The biaxial strain in the (0001) plane is sought at which Zr2Hf2C3N (R-3m) has an in-plane stress of -6.0 GPa, with a tolerance of 1.0 GPa. Calculations with PET-OMat-S in UPET decide the question. Runs can be performed at -2.4, -1.2, +1.2 and +2.4 %, and at no other setting.

Starting at +1.2 %, the result is 5.6 GPa.

It is known that more stretching needs more tensile stress. With the present value too high, the next run uses -2.4 % and gives -12.7 GPa.

The linear estimate based on the last two runs is -1.1 %. At -1.2 %, the nearest setting available, the result is -6.1 GPa.

The result lies within the tolerance, so the search ends here.